## Matching the density of WMo3S8 (P-6m2) to a target value through the biaxial strain in the (0001) plane

The biaxial strain in the (0001) plane at which the density of WMo3S8 (P-6m2) reaches 5.565 g/cm³, within 0.020 g/cm³, is sought by calculations with PET-OMat-S+D3(BJ) in UPET. Calculations are available for -2, -1, 0, +1 and +2 % only.

At 0 %, the first run yields 5.751 g/cm³. So far the value is too high. +2 % is tried next, since stretching a crystal usually lowers its density. It gives 5.575 g/cm³. With this, the tolerance is satisfied. In total, two runs were made.